Among 13 crystals of space group P-4m2, is there one whose maximum zone-centre phonon frequency without LO shift comes to 457 cm⁻¹, within 20 cm⁻¹? The maximum zone-centre phonon frequency without LO shift of each candidate is worked out in turn, using PBEsol in VASP. Here are the candidates alongside their volume per atom, as found in earlier calculations.

```
candidate   volume per atom (Å³)
In2SbN                      23.7
Ga2PN                       15.4
HgCdTe2                     34.4
InBSb2                      25.4
Ga3AlAs4                    22.8
YAlN2                       13.9
GaSbP2                      24.2
Zn2SeO                      16.5
Cu2AsF                      14.6
Al3CuP2Se2                  20.9
GeSnC2                      13.8
Cu2PF                       13.4
YGaAs2                      27.7
```

For crystals of space group P-4m2, past results indicate that the volume per atom and the maximum zone-centre phonon frequency without LO shift tend to move in opposite directions. A larger volume per atom therefore points to a lower maximum zone-centre phonon frequency without LO shift, which informs the next choice.

First up is GaSbP2: its maximum zone-centre phonon frequency without LO shift comes out at 305 cm⁻¹.

Since the value is below the target, a crystal with a smaller volume per atom comes next. Zn2SeO, whose volume per atom is 16.5 Å³, yields 449 cm⁻¹.

This crystal is the one the search set out to find.